## Searching crystals of space group P6_3mc for a wanted band gap

The question is which of 9 crystals of space group P6_3mc has a band gap of 1.83 eV, within 0.06 eV. The band gap is calculated for one candidate at a time with RPBE in GPAW 26.7.0. All structures had first been relaxed using PBE.

For all candidates the mean atomic mass is known in advance:

\begin{tabular}{lr}
\hline
candidate & mean atomic mass (u) \\
\hline
SiC & 20.0 \\
TaSiC2 & 58.3 \\
HfSiC2 & 57.6 \\
SiSnC2 & 42.7 \\
SnC & 65.4 \\
NbSiC2 & 36.3 \\
TaC & 96.5 \\
TiSiC2 & 25.0 \\
ZrSiC2 & 35.8 \\
\hline
\end{tabular}

Among crystals of space group P6_3mc, the mean atomic mass and the band gap have mostly moved in opposite directions in earlier results: where the mean atomic mass is higher, the band gap is usually smaller. The search uses this as a guide. I start with ZrSiC2, which gives 0.72 eV. Below target. The next choice is SiC, with a lower mean atomic mass of 20.0 u, giving 1.82 eV. This is the crystal that was looked for, so the search ends here.